The question was at which biaxial strain in the (001) plane the density of Zr3AlN (Cmcm) reaches 5.95 g/cm³, within 0.01 g/cm³. It was answered by calculations with SevenNet-0 in SevenNet 0.13.0. Runs can only be carried out at the following settings: -1.5, -1, -0.5 and 0 %.

A value of 6.01 g/cm³ was obtained from the first run, at -1.5 %.

Because the result so far was too high and stretching a crystal usually lowers its density, -1 % was chosen next. It gave 5.98 g/cm³.

A straight line through the last two runs reaches the target at about -0.50 %. The nearest available setting, -0.5 %, was run next and gave 5.95 g/cm³.

The target of 5.95 g/cm³ is met within the tolerance, so no further runs were needed.